**Biaxial strain in the (001) plane as a control on the density of FeNiB2 (Imma)**

Calculations with SevenNet-l3i5 in SevenNet serve to locate the biaxial strain in the (001) plane at which FeNiB2 (Imma) reaches a density of 6.86 g/cm³, within 0.02 g/cm³. The available settings were limited to 0, +1.5, +3 and +4.5 %.

A first run is made at 0 % and gives 6.97 g/cm³. It is known that stretching a crystal usually lowers its density. With the current value too high, this points to +3 %, and the result there is 6.73 g/cm³. Linear estimation from the last two runs gives about +1.4 %. At +1.5 %, the closest setting available, the result is 6.85 g/cm³. Here the target of 6.86 g/cm³ is met within the tolerance, after three runs in total.

The complete set of runs, in the order in which they were made, is given in the table below.

| strain (%) | density (g/cm³) |
|---|---|
| 0 | 6.97 |
| 3 | 6.73 |
| 1.5 | 6.85 |